Objective: find the pressure at which the lattice parameter a of LaNbAlPbO6 (F-43m) reaches 7.7775 Å within 0.0100 Å. Each run is a PBE calculation in the unnamed code. Runs are available only at the following settings: 0, 5, 10 and 20 GPa.

The initial calculation at 0 GPa yields 7.9038 Å. The current result is too high. It is known that pressure usually shortens the lattice parameters. Accordingly, 5 GPa is chosen next. Result: 7.8337 Å.

The last two results, joined by a straight line, put the target near 9.0 GPa. The run is made at 10 GPa, the closest available setting, and gives 7.7712 Å. This meets the target within the tolerance, which concludes the search.

Summary of all runs, in the order carried out:

```
pressure (GPa)   a (Å)
0               7.9038
5               7.8337
10              7.7712
```